Finding the pressure that gives H2SeO3 (P1) the wanted volume per atom

I want to know at which pressure the volume per atom of H2SeO3 (P1) comes to 9.0 Å³, within 0.1 Å³. To find out, I run rev-vdW-DF2 calculations in VASP. For this question, I am limited to 0, 2, 4 and 6 GPa.

My first run is at 4 GPa. The result is 9.4 Å³.

My result is too high at this point. Since pressure lowers the volume per atom, the next setting should be 6 GPa. It gives 9.0 Å³.

The result is close enough to the target, so I end the search after two runs.